**PbS (rock salt): adjusting share of Pb replaced by Sn to reach a set Poisson's ratio**

To find the share of Pb replaced by Sn at which the Poisson's ratio of PbS (rock salt) comes to 0.300 within 0.002, we ran SevenNet-0 calculations in SevenNet. Runs were only possible at 0, 25, 50 and 75 %.

At 25 %, the first calculation gave 0.306. Because the value was too high and one run gave no direction, we made a second run at 75 %. It came out at 0.331. This moved away from the target. We went to the other side, to 0 %, and got 0.300. The value was within the tolerance, so we stopped after three runs.